Which of 9 sheets that contain selenium has a minimum direct gap of 1.88 eV, to within 0.03 eV? To answer this, the minimum direct gap is calculated for individual candidates in turn, using PBE+D3(BJ) in GPAW 26.7.0.

The table below lists the mean nearest-neighbour distance of each candidate, as known from earlier calculations.

| candidate | form | mean nearest-neighbour distance (Å) |
|---|---|---|
| HfSn2Se6 | single layer | 2.702 |
| BiSbTeSe2 | parallel, Se over Se | 2.896 |
| MoSeS | parallel, S over Mo | 2.446 |
| WSe2 | parallel, Se over W | 2.535 |
| Ga6SeS5 | 2 layers | 2.370 |
| Ga5InTe5Se | single layer | 2.579 |
| Ga2In2TeSe3 | single layer | 2.547 |
| HfSnSe4 | single layer | 2.692 |
| In2SeS | parallel, S over a hollow | 2.593 |

Within sheets that contain selenium, earlier results show a smaller minimum direct gap for most of those with a larger mean nearest-neighbour distance. This serves as a guide in choosing among the candidates.

1. The search begins with In2SeS. Its minimum direct gap is calculated as 1.26 eV.
2. To raise the result, the next crystal has a smaller mean nearest-neighbour distance: MoSeS, at 2.446 Å. Its calculation gives 1.11 eV.
3. The result for MoSeS moved away from the target, contrary to the rule of thumb. This indicates that the mean nearest-neighbour distance is not the sole factor. The search continues. With the result too low, a candidate with a smaller mean nearest-neighbour distance is selected, namely Ga6SeS5 at 2.370 Å. It yields 1.89 eV.

After three runs, Ga6SeS5 is found to meet the target, with 1.89 eV.